Among 15 crystals of space group R32, the task is to identify a crystal whose mean nearest-neighbour distance equals 2.47 Å within 0.04 Å. Each candidate in turn is calculated with PET-OMat-S in UPET.

The following table gives the mean atomic mass of each candidate, which is known beforehand.

| candidate | mean atomic mass (u) |
|---|---|
| Cu5Sn | 72.74 |
| Au5Sn | 183.93 |
| Cr3Ga2Mo3 | 72.91 |
| TaNb2N3 | 68.13 |
| LiFeC2O6 | 18.28 |
| ZnAu5 | 175.04 |
| Ni3SeS | 57.42 |
| Ba3Al3SiGe2 | 74.03 |
| W3P2C | 104.25 |
| LaLuAl2O6 | 46.38 |
| CaCo2SnO6 | 37.26 |
| LaAl2PbO6 | 49.61 |
| Al7Te10 | 86.17 |
| Zn5Sb | 74.78 |
| Zn5Si | 59.16 |

Among crystals of space group R32, earlier results show that those with a higher mean atomic mass mostly also have a larger mean nearest-neighbour distance. This trend guided the choice of candidates.

The search begins with TaNb2N3, for which the calculation gives 2.24 Å. With the result too low, Al7Te10 is chosen next for its higher mean atomic mass of 86.17 u. It gives 2.63 Å. A straight line through the last two results puts the target at a mean atomic mass of about 78.77 u. Of the remaining candidates, Zn5Sb comes nearest, with 74.78 u, and it gives 2.68 Å. Against the rule of thumb, Zn5Sb lies further from the target than the previous candidate. Evidently the mean atomic mass is not all that counts, and further candidates are considered. With the result too high, Cr3Ga2Mo3 is chosen next for its lower mean atomic mass of 72.91 u. It gives 2.45 Å. Since this lies within the tolerance, the crystal in question is the one sought, and the search stops after four runs.